Finding a target density among crystals of two elements

Using PBEsol+D4 in VASP, I calculate the density of 12 crystals of two elements one by one until one comes to 2.2 g/cm³, within 0.4 g/cm³. The mean atomic mass is known for all candidates. The table below shows it.

| candidate | structure | mean atomic mass (u) |
|---|---|---|
| CuSn3 | I4/mmm | 105 |
| BAs | zinc blende | 43 |
| TlBi2 | P6/mmm | 207 |
| CaCl2 | rutile | 37 |
| InSe | R3m | 97 |
| PbSe | CsCl type | 143 |
| PtSe2 | CdI2 type | 118 |
| SnSe2 | CdI2 type | 92 |
| YbAl3 | Cu3Au type | 63 |
| CS2 | Cmce | 25 |
| MnS | zinc blende | 43 |
| PtTe | R-3m | 161 |

Earlier results for crystals of two elements show that those with a higher mean atomic mass mostly have a higher density. I use this to choose the next candidate. I begin the search with YbAl3 and obtain 5.9 g/cm³. This is too high, so I take a crystal with a lower mean atomic mass next: CS2, whose mean atomic mass is 25 u. It gives 1.8 g/cm³. So this crystal is the one I wanted, and I stop here.